This section records a search for the shear strain between [010] and [001] that brings the mean nearest-neighbour distance of ZrHf2TiSi4 (Pm) to 2.535 Å, with a tolerance of 0.001 Å. All runs use PBEsol in the unnamed code. Calculations are available only at the following settings: 0, +0.75, +1.5 and +2.25 %.

At +1.5 %, the first run yields 2.537 Å.

Too high so far. To find out which way to move, a second run is made at +2.25 %, and it yields 2.531 Å. No setting meets the tolerance. The neighbouring settings +1.5 % and +2.25 % give results on either side of the target of 2.535 Å, but neither is close enough. The nearer is +1.5 %, at 2.537 Å, and linear interpolation between the two places the target at about +1.75 %.